### Search among crystals that contain nitrogen for a target effective electron mass

The effective electron mass was to come to 0.419 mₑ, within 0.007 mₑ, for one of 10 crystals that contain nitrogen. The candidates were calculated singly with PBE in CP2K. These calculations used structures relaxed previously with PBEsol.

Values of the band gap from earlier calculations are given below for all candidates.

| candidate | structure | band gap (eV) |
|---|---|---|
| YAl3In2N6 | P3m1 | 1.16 |
| AlIn2B3N6 | Cm | 1.16 |
| Si3N4 | P31c | 4.75 |
| Y3Ga3In2N8 | Cm | 1.15 |
| YSc2InN4 | I-4m2 | 0.74 |
| Sc5InN6 | P-3m1 | 0.35 |
| AlBN2 | P-4m2 | 3.06 |
| GaAlN2 | Pm | 1.80 |
| Y3Sc2GaN6 | P3m1 | 0.30 |
| Y2ScInN4 | Cm | 0.96 |

The candidates were ordered using earlier results for crystals that contain nitrogen: in those, a larger band gap mostly meant a larger effective electron mass. The search began with YSc2InN4, which gave 0.291 mₑ. The result was too low. Next came GaAlN2, with a larger band gap of 1.80 eV, which gave 0.286 mₑ. With GaAlN2, the result moved away from the target despite its band gap. The rule of thumb did not hold here, and the search went on. Since the value fell short of the target, AlBN2, with its larger band gap of 3.06 eV, was taken next, giving 0.421 mₑ. This one fell within the tolerance and was taken as the result of the search for 0.419 mₑ.